This search looks for an effective hole mass of 1.2 mₑ, within 0.1 mₑ, among 12 crystals that contain strontium, calculating one candidate at a time with AM05 in VASP. Earlier calculations provide these band gaps for the candidates:

| candidate | band gap (eV) |
|---|---|
| SrSnO3 (cubic perovskite) | 1.3 |
| Sr2H2BrCl (P4mm) | 3.8 |
| SrS (rock salt) | 2.4 |
| Sr3Ti2O7 (I4/mmm) | 1.9 |
| SrMgO2 (P4/mmm) | 1.9 |
| SrMgS2 (P4/mmm) | 1.6 |
| SrTiO3 (cubic perovskite) | 1.8 |
| SrZrAl2O6 (P4/mmm) | 1.7 |
| Sr2TiPbO6 (P4/mmm) | 0.5 |
| Sr2SiO4 (I4/mmm) | 4.2 |
| SrTiBi2O6 (R32) | 0.8 |
| SrMgSe2 (P4/mmm) | 0.9 |

Within crystals that contain strontium, earlier results indicate that the effective hole mass is mostly larger where the band gap is larger. This guides which candidate comes next. First calculated is SrMgO2: 1.0 mₑ. Too low, so the search moves to a larger band gap and takes SrS (2.4 eV), which yields 0.5 mₑ. For SrS, the result moved away from the target. The band gap is only a rough guide, and another candidate comes next. A larger band gap should raise the result, so Sr2SiO4 (4.2 eV) follows and gives 1.1 mₑ. This is the crystal the search was looking for.